### Finding a match in electron affinity among sheets that contain iodine

Here's a search through 8 sheets that contain iodine for an electron affinity of 3.02 eV (tolerance 0.09 eV). Each electron affinity is a rev-vdW-DF2 calculation in VASP, done one candidate at a time. Here is the band gap for each candidate, taken from earlier calculations:

| candidate | form | band gap (eV) |
|---|---|---|
| MnI2 | single layer | 0.912 |
| Na2ReI6 | 2 layers | 0.669 |
| PbI2 | 4 layers | 2.232 |
| GeSnPI | single layer | 1.095 |
| Mg3ICl5 | 2 layers | 4.692 |
| NiPbI4 | 2 layers | 0.502 |
| TlI | 2 layers | 2.288 |
| PbIF | 2 layers | 2.025 |

Among sheets that contain iodine, the earlier data show band gap and electron affinity mostly moving in opposite directions: a larger band gap usually means a smaller electron affinity. The choice of candidates follows that. Starting with PbI2, the calculated electron affinity is 4.07 eV. That's too high, so next is a crystal with a larger band gap: Mg3ICl5, at 4.692 eV. It gives 2.61 eV. The value falls short, so the search moves to a smaller band gap. TlI, with 2.288 eV, comes out at 2.99 eV. It's within the tolerance, so this is the one. Total: three runs.